# Adjusting the biaxial strain in the (001) plane to give HgH4C4N2Cl2 (C2/m) a chosen volume per atom

Here I looked for the biaxial strain in the (001) plane that gives HgH4C4N2Cl2 (C2/m) a volume per atom of 13.557 Å³, allowing a deviation of 0.030 Å³. All runs used PBE+D3(BJ) in SIESTA. One thing to be aware of is that the setting cannot be varied freely. Runs are possible at -1.6, -0.8, 0, +0.8 and +1.6 % and at no other values.

The first run, at 0 %, gives 13.297 Å³. The current result is too low, and stretching a crystal usually gives it more volume. Putting those two together, the next setting to try was +1.6 %. It gave 13.537 Å³. Since this is within the tolerance, the search is finished, with two runs in total.